Matching a target Young's modulus within crystals that contain selenium

Which of 9 crystals that contain selenium has a Young's modulus of 46.10 GPa, within 2.00 GPa? Young's modulus is calculated one candidate at a time with r2SCAN in the unnamed code. Volume per atom for each candidate, from earlier calculations:

\begin{tabular}{lrr}
\hline
candidate & structure & volume per atom (Å³) \\
\hline
ZnCu2GeSe4 & I-42m & 21.8 \\
ZnAlInSe4 & I-4 & 25.7 \\
Al2Se3 & Immm & 21.4 \\
Al3CuP2Se2 & P-4m2 & 21.1 \\
ZnBe3SeS3 & R3m & 16.4 \\
MgCd2Se2S & I-4m2 & 26.8 \\
InCuSeS & Cc & 22.8 \\
Zn3TeSeS & P3m1 & 23.5 \\
GeSn2Se4 & C2/m & 26.1 \\
\hline
\end{tabular}

Earlier results for crystals that contain selenium show that those with a larger volume per atom mostly have a lower Young's modulus. This guides the choice. Al2Se3 first: 104.79 GPa. The result is too high, so GeSn2Se4 follows, its volume per atom larger at 26.1 Å³. Result 48.82 GPa. The last two results, joined by a straight line, reach the target at a volume per atom of approximately 26.3 Å³. The next candidate is therefore MgCd2Se2S (26.8 Å³), giving 45.04 GPa. This crystal meets the target of 46.10 GPa within tolerance. Search ends.